We want the biaxial strain in the (001) plane at which Ca2ScVO6 (I4/m) has a density of 3.715 g/cm³, to within 0.010 g/cm³. The runs below use SevenNet-0 in SevenNet. Keep in mind that the calculations are available at -2, -1, 0, +1 and +2 % and at no other settings.

At 0 %, the result is 3.817 g/cm³. At this point the result is too high. It is known that stretching a crystal usually lowers its density. Following that, the next run uses +1 %, and the value there is 3.767 g/cm³. A linear estimate from the last two runs puts the target near +2.0 %. We run at +2 %, the closest available setting, and get 3.718 g/cm³. That meets the target within the tolerance, which ends the search after three runs.